Out of 12 crystals with the rock-salt structure, we want one whose electronic permittivity comes to 4.965, with a tolerance of 0.100. The electronic permittivity is computed with PBEsol in the unnamed plane-wave code, one candidate after another. Earlier calculations give the band gap for each of the candidates, as listed below.

| candidate | band gap (eV) |
|---|---|
| NaCl | 5.011 |
| SrS | 2.293 |
| BaS | 2.038 |
| TlBr | 1.834 |
| RbH | 2.694 |
| SrO | 3.196 |
| BaTe | 1.462 |
| MgS | 2.727 |
| SrTe | 1.569 |
| KH | 3.250 |
| BaO | 1.838 |
| NaI | 3.594 |

Within crystals with the rock-salt structure, earlier results link the two properties. Crystals with a larger band gap mostly have a lower electronic permittivity, and we pick the next candidate with this in mind.

Our first candidate, NaCl, gives an electronic permittivity of 2.566.

We are below the target. The next crystal, SrO, has a smaller band gap (3.196 eV) and gives 3.868.

Drawing a straight line through the last two points, we expect the target near a band gap of 1.667 eV. We pick SrTe (1.569 eV), the nearest remaining, and get 6.208.

A linear estimate from the last two results points to a band gap of roughly 2.433 eV. The closest candidate left is SrS, at 2.293 eV, which gives 4.848.

From a straight line through the last two results, the target should sit at a band gap of about 2.231 eV. BaS, with 2.038 eV, is the nearest remaining candidate and gives 4.989.

With this result, the crystal we were after has been found.